Which of 15 crystals that contain sulfur has a formation energy of -1.035 eV/atom, within 0.040 eV/atom? The formation energy is calculated with PBEsol in the unnamed code for one candidate at a time. For each candidate the mean atomic mass is known in advance:

| candidate | mean atomic mass (u) |
|---|---|
| Be3CdSeS3 (R3m) | 39.3 |
| Ag2SnSeS2 (Cmc2_1) | 79.6 |
| CdZnS2 (I-42d) | 60.5 |
| Zn4TeSe2S (P3m1) | 72.4 |
| Sr2MgReS6 (Fm-3m) | 57.8 |
| ZrHfTi2S8 (Pmm2) | 51.8 |
| CaSnS2 (Cmmm) | 55.7 |
| Mg2ZnCd2S5 (Imm2) | 49.9 |
| In2S (Pn-3m) | 87.2 |
| Zn2HgS3 (P1) | 71.3 |
| ZnCd3Te2S2 (Cmm2) | 90.2 |
| Li2SeC2SN2 (Pm) | 22.1 |
| NaCdAgSiS4 (I-4) | 49.9 |
| Mg2ZnHgTeS3 (Cm) | 67.3 |
| Li2SO4 (P2_1/c) | 15.7 |

Earlier results for crystals that contain sulfur show that those with a higher mean atomic mass mostly have a higher formation energy. This guides the choice of candidates.

1. Starting with Li2SO4, the calculation gives -1.987 eV/atom.
2. That is too low. Next comes a crystal with a higher mean atomic mass: ZrHfTi2S8, at 51.8 u. It gives -1.327 eV/atom.
3. From a straight line through the last two points, the target corresponds to a mean atomic mass of about 67.8 u. Mg2ZnHgTeS3, at 67.3 u, comes nearest among those left and yields -0.831 eV/atom.
4. Linear estimate: target at mean atomic mass ≈ 60.9 u. The closest remaining candidate, CdZnS2 at 60.5 u, gives -0.732 eV/atom.
5. CdZnS2 moves the value away from the target. The rule of thumb fails here, and mean atomic mass is not the only factor. The search continues. A candidate with a lower mean atomic mass should bring the value down. The next one is CaSnS2, whose mean atomic mass is 55.7 u, and it gives -1.347 eV/atom.
6. A straight line through the last two results puts the target at a mean atomic mass of about 58.1 u. Nearest among those left: Sr2MgReS6 (57.8 u), giving -1.040 eV/atom.

This crystal is the one sought. Search complete.